We have 12 crystals that contain iodine and want one with a band gap of 0.5 eV, allowing 0.1 eV. Calculations with r2SCAN+rVV10 in VASP 6.6.1 are made for one candidate at a time.

Earlier calculations give the following values of mean nearest-neighbour distance for the candidates.

```
candidate	mean nearest-neighbour distance (Å)
Al2IN (P-6m2)	2.3974
CdI2 (CdI2 type)	3.0004
LaI3 (R-3)	3.1723
SnICl (Pnma)	2.7719
Ag2PbPI (P3m1)	2.6707
AuI (P4_2/ncm)	2.6273
SnI2 (Pnma)	3.0043
AlPd3Bi2I2 (I-4m2)	2.8413
FeCoPI (Pmm2)	2.2289
Cr2SI2O (Pmm2)	2.3666
IrTe6I3 (R-3c)	2.8081
MnI2 (CdI2 type)	2.9047
```

A useful guide comes from earlier results for crystals that contain iodine. Those with a larger mean nearest-neighbour distance mostly have a larger band gap, so we pick candidates with this in mind.

Our first candidate, SnICl, has a band gap of 2.7 eV. This is too high, so we turn to a crystal with a smaller mean nearest-neighbour distance: FeCoPI, whose mean nearest-neighbour distance is 2.2289 Å. It gives 0.0 eV. Joining the last two results by a straight line, we expect the target at a mean nearest-neighbour distance near 2.3295 Å. The closest remaining candidate is Cr2SI2O (2.3666 Å), which gives 0.6 eV. We have found it: Cr2SI2O, with 0.6 eV, after three runs.